Which of 8 crystals of three elements has a minimum direct gap of 0.53 eV, within 0.08 eV? We calculate the minimum direct gap with LDA in CP2K 2026.2, one candidate at a time. The crystal structures were relaxed beforehand with rVV10, a different method from the one used for these calculations. We already have the mean atomic mass for all candidates, as listed below.

| candidate | structure | mean atomic mass (u) |
|---|---|---|
| AlB3N4 | Amm2 | 14.43 |
| Ga2Ge2O5 | P-3m1 | 40.52 |
| AlB2P3 | Amm2 | 23.59 |
| H3CBr | P2_1/c | 18.99 |
| GeBi2Te4 | R-3m | 143.00 |
| GeSnO4 | P-3m1 | 42.56 |
| SnPb5O6 | Pm | 104.23 |
| ZnPbO2 | Pmma | 76.14 |

For crystals of three elements, a higher mean atomic mass has mostly gone together with a smaller minimum direct gap in earlier results, and this helps us decide which candidate to try. The search starts with GeSnO4, which gives 1.25 eV. That is too high. Moving to a higher mean atomic mass, we take SnPb5O6, whose mean atomic mass is 104.23 u. Its result is 1.47 eV. The result for SnPb5O6 moved away from the target, against the rule of thumb. So the mean atomic mass is not all that counts. The search goes on. Since the result is above the target, we look for a higher mean atomic mass. GeBi2Te4, at 143.00 u, gives 0.49 eV. The search ends here, as this crystal matches what we were looking for.